### On the dependence of the band gap of ZnSe (zinc blende) on shear strain ε_xy

This section determines the shear strain ε_xy at which ZnSe (zinc blende) attains a band gap of 1.79 eV, within 0.01 eV, using r2SCAN calculations carried out in the unnamed plane-wave code. Calculations are available at 0, +0.29, +0.57, +0.86, +1.14, +1.43, +1.71 and +2 % and at no other settings.

Starting at +0.86 % gives a value of 1.81 eV. This is too high. Since a single run does not show in which direction to move, a second run is made at +1.14 %. It gives 1.79 eV. Since this falls within the tolerance, the search is complete.